The goal is a mean nearest-neighbour distance of 2.383 Å for Al3AsP2 (P3m1), within 0.002 Å. We change the biaxial strain in the (0001) plane and calculate the mean nearest-neighbour distance with PET-OMAD-S, using UPET 0.3.1. You can run the calculation at -3.6, -2.4, -1.2 and 0 %, but at no other setting.

At −2.4 %, the first run gives 2.361 Å.

The current value is too low. Because stretching a crystal usually moves its atoms apart, the next setting is 0 %. This run gives 2.382 Å.

This lies within the tolerance. The search took two runs.